# Searching crystals of four elements for a target mean nearest-neighbour distance

We look among 13 crystals of four elements for a mean nearest-neighbour distance of 2.2009 Å within 0.0200 Å, calculating one candidate after another with LDA in Quantum ESPRESSO 7.5.

Each candidate's mean atomic mass is known beforehand and given below.

```
candidate	structure	mean atomic mass (u)
Sr2CuBrO2	R-3m	58
La2Ti3Ag2O10	I4/mmm	47
Li2TaNbO6	R3	38
La2ScFeSe6	P4/mmm	85
La2ScAlO6	C2/m	45
Sr2LaHfO6	Fm-3m	59
TiNb2SiC4	P3m1	39
YScAlN3	P3m1	34
K2SnAs2S6	P-3	49
ZrPbSeO2	P4/mmm	82
Co2PdPtO4	C2/m	60
SiGeSn2O8	I-4m2	39
Al6SbAs3N2	P3m1	45
```

In earlier results for crystals of four elements, mean atomic masses and mean nearest-neighbour distances mostly rise together, a higher mean atomic mass going with a larger mean nearest-neighbour distance. This guides the choice.

For Li2TaNbO6, tried first, the mean nearest-neighbour distance comes out at 1.9186 Å. The result is too low. Sr2CuBrO2, with the higher mean atomic mass of 58 u, follows and gives 2.2063 Å. Sr2CuBrO2 gives 2.2063 Å and meets the target. Total: two runs.